We require a crystal, from 10 crystals of space group P3m1 that contain selenium, whose formation energy is −0.323 eV/atom (tolerance 0.030 eV/atom). Each candidate is calculated in turn with GPAW at the r2SCAN level. The mean atomic mass of each candidate is already known and is listed below.

```
candidate    mean atomic mass (u)
Zn8Se3S5                       58
GeSn2Te2Se                    107
Na12Zn2SeS7                    32
Zn3Cd3Te5Se                   104
Pb3TeSeS                      143
PdTeSe                        104
Ge3TeSeS                       76
Sn3TeSeS                       99
MgZn7Se2S6                     52
Zn4Hg2TeSe5                    99
```

Past results for crystals of space group P3m1 that contain selenium suggest that a higher mean atomic mass mostly means a higher formation energy, and this is used to guide the search.

The first candidate is GeSn2Te2Se, with a formation energy of −0.217 eV/atom. Since the value is too high, the search moves to a lower mean atomic mass and takes Sn3TeSeS (99 u), which yields −0.347 eV/atom. This crystal meets the requirement, and no further candidates need checking.